# Setting the minimum direct gap of Al2SbAs (P-4m2): a search over biaxial strain in the (001) plane

The question is which biaxial strain in the (001) plane brings the minimum direct gap of Al2SbAs (P-4m2) to 0.573 eV, within 0.009 eV. Calculations with PBEsol in GPAW answer it. The available settings are limited to 0, +1, +2 and +3 %.

Run 1 at 0 % yields 0.654 eV. Run one sat at the edge of the available settings and came out too high. With one side left to search, +1 % is next. Result: 0.650 eV. The value moved toward the target without reaching it, so the next run goes further, to +2 %. It gives 0.570 eV. The target is 0.573 eV, and this result is within tolerance. The search ends after three runs.